The aim of this search is to find which of 13 crystals of space group P1 that contain nitrogen has a Debye temperature of 514 K, within 7 K. The Debye temperature is calculated with PET-OMat-S in UPET for one candidate at a time. Earlier calculations provide the mean nearest-neighbour distance of each candidate, and the table below summarises them.

```
candidate      mean nearest-neighbour distance (Å)
YSc2GaN4                                     2.138
Mg3ZnGe2Sn2N8                                1.982
MgZn3Ge2Sn2N8                                1.971
Y2AlGa3N6                                    1.990
MgZn3Si2Ge2N8                                1.859
Mg3CdSi2Ge2N8                                1.876
Mg4SiGeSn2N8                                 1.943
Mg4ZrSi2SnN8                                 1.880
Y2Al3GaN6                                    1.966
YZn2InSi2N6                                  1.869
CrW4MoN6                                     2.129
YGa9In2N12                                   1.986
MgZnSiGeN4                                   1.860
```

Earlier results for crystals of space group P1 that contain nitrogen indicate that a larger mean nearest-neighbour distance mostly goes together with a lower Debye temperature. The choice of candidates was based on this. Starting with Mg3ZnGe2Sn2N8, the calculated Debye temperature is 539 K. Since the result lies above the target, the next candidate should have a larger mean nearest-neighbour distance. This is Y2AlGa3N6, with 1.990 Å, and its calculation gives 500 K. The value falls short of the target, and the search therefore moves to a smaller mean nearest-neighbour distance. For YGa9In2N12, with a mean nearest-neighbour distance of 1.986 Å, the result is 512 K. With this result the search is complete: this crystal is the one that was looked for, and it took three runs to find it.